We look for a crystal with a band gap of 1.59 eV, give or take 0.09 eV, among 11 crystals of space group C2. Each candidate is calculated in turn with rev-vdW-DF2 in Quantum ESPRESSO. Below are the candidates together with their known mean atomic mass.

| candidate | mean atomic mass (u) |
|---|---|
| Al3B5N8 | 15 |
| As2I2F11 | 41 |
| SiGeP2Br2 | 54 |
| Sb2I2F11 | 47 |
| Ta2I2F11 | 55 |
| PtSnP2Se6 | 85 |
| CoIrCl6 | 58 |
| Ti2MoSn2Se10 | 81 |
| V2Sn3O8 | 45 |
| NiRhAs2Se6 | 79 |
| ZnGeCl6 | 44 |

In crystals of space group C2, as earlier results show, the band gap mostly decreases as the mean atomic mass becomes higher. This served as our guide in the search. For NiRhAs2Se6, the first candidate, the calculated band gap is 0.00 eV. The last result falls short, so we go to Sb2I2F11, where the mean atomic mass is lower (47 u). The calculation gives 0.00 eV. Since the value is too low, the next choice is Al3B5N8, with a lower mean atomic mass of 15 u. Its result is 3.02 eV. Since the value is too high, the next choice is ZnGeCl6, with a higher mean atomic mass of 44 u. Its result is 2.17 eV. To bring the value down, we take V2Sn3O8, which has a higher mean atomic mass (45 u). This gives 1.99 eV. It is worth recording how this search ended. The runs completed so far, read alongside the search rule, indicate that the crystal we are looking for should have a mean atomic mass between 45 u and 47 u. None of the remaining candidates lies in that window, so the search closes without a result. Of the crystals computed, V2Sn3O8 came closest, with 1.99 eV.